Looking through crystals that contain cadmium to match a required Young's modulus

Among 14 crystals that contain cadmium, the aim was to find one with a Young's modulus of 18.33 GPa, within 3.00 GPa. Each candidate was calculated separately with SevenNet-l3i5 in SevenNet.

Earlier calculations had given the formation energy for each candidate, as shown in the following table.

| candidate | structure | formation energy (eV/atom) |
|---|---|---|
| CdTe | wurtzite | −0.47 |
| Ga2CdO4 | Cc | −1.56 |
| CdAg2SnS4 | Ama2 | −0.36 |
| CdAg2Pb | Pmm2 | 0.04 |
| Zn4CdSnO6 | Cm | −1.24 |
| CdSnSb2 | R3m | −0.02 |
| MgZnCd2O4 | Amm2 | −1.49 |
| CdPtPb | P4/nmm | −0.20 |
| GaCdSbSe | R3m | −0.39 |
| Cd7Te2Se2S3 | Imm2 | −0.57 |
| MgCd3Sn2O8 | Pm | −1.53 |
| CdBiO3 | R3 | −1.02 |
| Mg3CdCo2Te6 | Pm | −0.36 |
| Cd2HgSe2S | I-4m2 | −0.49 |

Since earlier results for crystals that contain cadmium mostly paired a higher formation energy with a lower Young's modulus, this was used to decide which candidate to try.

For the first candidate, Ga2CdO4, the Young's modulus was 57.84 GPa. To bring the value down, a candidate with a higher formation energy was needed. The choice was Cd7Te2Se2S3, at −0.57 eV/atom, and its result was 37.86 GPa. Because the result was too high, the search turned to a higher formation energy. CdPtPb, with a formation energy of −0.20 eV/atom, gave 44.46 GPa. The result for CdPtPb did not follow the rule of thumb and moved away from the target. Other factors besides the formation energy must have played a part, and the search went on. Since the result was above the target, I moved to a higher formation energy and took CdAg2Pb (0.04 eV/atom). This gave 15.37 GPa. This crystal was therefore the one sought, found after four runs.